# Finding the biaxial strain in the (001) plane that gives Sc3Al2InN6 (Cm) a prescribed strain normal to the plane

The strain normal to the plane of Sc3Al2InN6 (Cm) is to be brought to 0.47 %, with a tolerance of 0.06 %, by varying the biaxial strain in the (001) plane. All values are obtained from PBEsol calculations in the unnamed plane-wave code. Calculations can be carried out at the following settings only: -1.5, -0.75, +0.75 and +1.5 %.

The search is begun at -0.75 %, where 0.32 % is found. It is known that a crystal that is stretched in a plane usually gets thinner across it. With the current value too low, the setting is therefore moved to -1.5 %, and 0.64 % is obtained. The target 0.47 % lies between the results for the neighbouring settings -1.5 % and -0.75 %, but neither result falls within the tolerance. The closest is obtained with -0.75 %, namely 0.32 %. A straight line between the two results reaches the target at about -1.10 %.